Screening crystals of space group P-6m2 that contain ruthenium for a target density

Target: a density of 14.01 g/cm³ within 0.30 g/cm³, among 10 crystals of space group P-6m2 that contain ruthenium. Each candidate is calculated in turn with PBE in the unnamed code. Already known mean atomic mass per candidate:

| candidate | mean atomic mass (u) |
|---|---|
| Co3Ru2 | 75.8 |
| Mn2RuN3 | 42.2 |
| IrRu5 | 116.3 |
| AlRu7 | 91.8 |
| CoRu5 | 94.0 |
| Al5Ru | 39.3 |
| Ru3B5 | 44.7 |
| Ru3B2 | 65.0 |
| Co2Ru | 73.0 |
| NbRu3C | 81.6 |

For crystals of space group P-6m2 that contain ruthenium, earlier results link a higher mean atomic mass mostly to a higher density. The choice of candidates follows this. AlRu7 first. Its density comes out as 11.04 g/cm³. Below the target, so a higher mean atomic mass is tried next. IrRu5, at 116.3 u, gives 13.90 g/cm³. Match found after two runs: this crystal meets 14.01 g/cm³ within tolerance.